We vary the biaxial strain in the (001) plane for ScAlN2 (P4/mmm). The goal is a minimum direct gap of 1.83 eV, within 0.01 eV. The calculations use G0W0@PBE in ABINIT. The atomic positions and cells had already been relaxed with PBE. Only a fixed set of settings is available. These are -2, -1, 0, +1 and +2 %.

At 0 %, the first run gives 1.75 eV. Too low so far. A single run cannot show the direction. We therefore try +1 %, which gives 1.79 eV.

By a straight line through the last two points, the target lies at about +2.0 %. We run at +2 %, the nearest setting. This gives 1.83 eV. The result agrees with 1.83 eV within the tolerance. The search ends after three runs.